Objective: find the pressure at which the density of Pd3Ir (P-6m2) reaches 15.35 g/cm³ within 0.02 g/cm³. Each run is an LDA calculation in VASP. Runs are available only at the following settings: 0, 2, 4 and 6 GPa.

At 0 GPa, the calculated value is 15.02 g/cm³. The current result is too low. It is known that pressure raises the density. Accordingly, 2 GPa is chosen next. Result: 15.13 g/cm³. Assuming a linear dependence between the last two runs gives 6.0 GPa. The closest setting available, 6 GPa, yields 15.35 g/cm³. The search is terminated: the tolerance is satisfied after three runs.